### Screening of crystals that contain tin for a target transverse speed of sound

One of 11 crystals that contain tin is to be identified whose transverse speed of sound comes to 2.13 km/s, within 0.05 km/s. The candidates are calculated in turn with PET-OMat-S in UPET. For each candidate, the table below gives the mean nearest-neighbour distance obtained in previous calculations.

```
candidate             mean nearest-neighbour distance (Å)
ZrHfPd2Sn2 (P-4m2)                                  2.756
ZnRu2Sn (P4/mmm)                                    2.694
MgSnSbP (I2_12_12_1)                                2.648
Sn4Se3S5 (Cm)                                       2.639
GeSn2Pb3 (P3m1)                                     2.842
ZrPt2SnS8 (C2/m)                                    2.446
Sn2Pb3Se3S2 (Cm)                                    2.893
Y2Au2GeSn (P3m1)                                    2.833
Sc3SnC (Pm-3m)                                      2.455
Si2Ge3Sn3 (Fmm2)                                    2.540
YRu3Sn2 (P6/mmm)                                    2.776
```

Among crystals that contain tin, a larger mean nearest-neighbour distance has mostly gone with a lower transverse speed of sound in earlier results, and the choice is made accordingly.

1. For Sn2Pb3Se3S2, the first candidate, the calculation gives 1.52 km/s.
2. Too low a result calls for a smaller mean nearest-neighbour distance. The candidate ZrHfPd2Sn2, at 2.756 Å, gives 2.44 km/s.
3. A straight line through the last two results places the target at a mean nearest-neighbour distance of about 2.802 Å. Of the remaining candidates, YRu3Sn2 comes nearest (2.776 Å), and it gives 2.56 km/s.
4. The rule of thumb fails for YRu3Sn2, whose result moved away from the target. Factors other than the mean nearest-neighbour distance evidently contribute, and further candidates are examined. Since the value is too high, the search moves to a larger mean nearest-neighbour distance and takes GeSn2Pb3 (2.842 Å), which yields 1.27 km/s.
5. The last two results, connected by a straight line, point to a mean nearest-neighbour distance of about 2.798 Å. The next candidate is therefore Y2Au2GeSn, whose mean nearest-neighbour distance of 2.833 Å is closest. Its result is 2.10 km/s.

The crystal sought has thereby been found, after five runs in total.